Which of 10 crystals of space group Fmmm has a volume per atom of 15.83 Å³, within 0.20 Å³? We calculate the volume per atom one candidate at a time with EAM in LAMMPS. Below, we list the mean atomic mass of each candidate, available before the search.

```
candidate  mean atomic mass (u)
Fe2Co3Pd3                 75.97
TaMo6                    108.09
Ta3W2                    182.11
AlW6                     161.43
Fe2Co3Ni3                 58.07
Ta2Mo3                   129.95
WMo2                     125.25
Ta2WMo2                  147.53
ReW2                     184.63
Fe2Co3Pt3                109.22
```

For crystals of space group Fmmm, earlier results show that the volume per atom mostly rises with the mean atomic mass, with a higher mean atomic mass giving a larger volume per atom. This steers the search.

The first candidate is Fe2Co3Ni3, and its volume per atom comes out at 11.18 Å³. The last value lies below the target, so the next candidate needs a higher mean atomic mass. We choose Ta2WMo2 (147.53 u), which gives 16.56 Å³. The linear estimate through the last two points is a mean atomic mass of 135.39 u. The nearest candidate still open is Ta2Mo3, with 129.95 u. The result is 16.47 Å³. The last value lies above the target, so the next candidate needs a lower mean atomic mass. We choose Fe2Co3Pt3 (109.22 u), which gives 12.35 Å³. A linear estimate from the last two results suggests a mean atomic mass of roughly 126.73 u. The closest remaining candidate is WMo2, with 125.25 u, whose calculation yielded 15.76 Å³. This is the crystal in question, and the search ends after five runs.